Adjustment of strain along [100] under uniaxial stress to reach the required density of Si8Ge7C (Amm2)

The objective was a density of 3.967 g/cm³ (tolerance 0.004 g/cm³) for Si8Ge7C (Amm2), adjusted through the strain along [100] under uniaxial stress. Runs were done in GPAW with PBEsol. The available runs covered -2, -1, 0, +1 and +2 %, and nothing in between or beyond.

The first run, at 0 %, gave 3.926 g/cm³. The last result was too low. The next setting, -1 %, was chosen on the side indicated by the fact that stretching a crystal usually lowers its density. It gave 3.947 g/cm³.

A linear estimate from the last two results put the target at about -2.0 %. The run was made at -2 %, the closest setting, and gave 3.969 g/cm³. The tolerance was met, and the search ended here.